# Crystals with the cubic perovskite structure screened for a target lattice parameter a

Which of 12 crystals with the cubic perovskite structure has a lattice parameter a of 3.9732 Å, within 0.0800 Å? To answer this, the lattice parameter a was calculated for one candidate at a time with vdW-DF-cx in SIESTA.

The mean atomic mass is already known for every candidate and is listed below.

\begin{tabular}{lr}
\hline
candidate & mean atomic mass (u) \\
\hline
CsSnBr3 & 98.27 \\
KBaH3 & 35.89 \\
PbGeO3 & 65.57 \\
KPbCl3 & 70.53 \\
KHgCl3 & 69.21 \\
LaCuO3 & 50.09 \\
SrHfO3 & 62.82 \\
CaTiO3 & 27.19 \\
CsNbS3 & 64.40 \\
CsSnI3 & 126.46 \\
CsNbSe3 & 92.55 \\
BaScO3 & 46.06 \\
\hline
\end{tabular}

Among crystals with the cubic perovskite structure, a higher mean atomic mass has mostly gone with a larger lattice parameter a in earlier results, and the choice of candidates follows this trend. To begin, CsNbSe3 is taken, giving a lattice parameter a of 5.1430 Å. Too high. A crystal with a lower mean atomic mass is chosen, LaCuO3 (50.09 u), and gives 3.8426 Å. Below target. Next is SrHfO3, chosen for its higher mean atomic mass (62.82 u), with the result 4.1101 Å. No crystal meeting the criterion was found. Taken together, the computed results and the search rule place the required mean atomic mass between 50.09 u and 62.82 u, and none of the candidates not yet computed lies in this window. The nearest value obtained was 3.8426 Å, for LaCuO3.